This entry searches for the biaxial strain in the (0001) plane at which Ti3Co3SiGe2 (P-6) has a density of 6.746 g/cm³, within 0.010 g/cm³. All runs use r2SCAN in VASP 6.6.1. Runs are available only at -1, 0, +1 and +2 %.

The search starts at 0 %. The result is 6.880 g/cm³. Current value: too high. It is known that stretching a crystal usually lowers its density. That points to +2 %, which gives 6.741 g/cm³. This meets the target of 6.746 g/cm³. No further runs. Interpolating between the runs gives about +1.93 % for exactly 6.746 g/cm³.